At what strain along [010] under uniaxial stress does the mean nearest-neighbour distance of ZrV3O8 (C2/m) reach 1.948 Å, to within 0.001 Å? This is answered with a series of PET-OMat-S calculations in UPET. Calculations can be carried out only at -3, -2, -1 and 0 %, so any answer is restricted to these settings.

Starting at 0 % gives a value of 1.940 Å. With the first run at the limit of the range giving too low a value, the remaining settings all lie on one side of it. Of these, −1 % is taken next. The result is 1.943 Å. The last two runs, joined by a straight line, point to about −2.7 %. Running at the nearest available setting, −3 %, gives 1.948 Å. The result is close enough to 1.948 Å, and the search stops here after three runs.